**On the biaxial strain in the (001) plane required for a specified minimum direct gap in KNbO3 (cubic perovskite)**

For KNbO3 (cubic perovskite), the biaxial strain in the (001) plane is to be found at which the minimum direct gap equals 2.02 eV within 0.01 eV. To this end, a series of calculations is performed in CP2K 2026.2 with PBE. Runs were possible at -2, -1, 0, +1 and +2 % only, and the discussion below is confined to these settings.

Beginning at 0 %, the first run returns 2.11 eV.

As the value exceeds the target and the direction of change is not yet known, a second run is carried out at +2 %. It gives 2.02 eV.

With this result, the target of 2.02 eV is met within the tolerance, and the search concludes after two runs.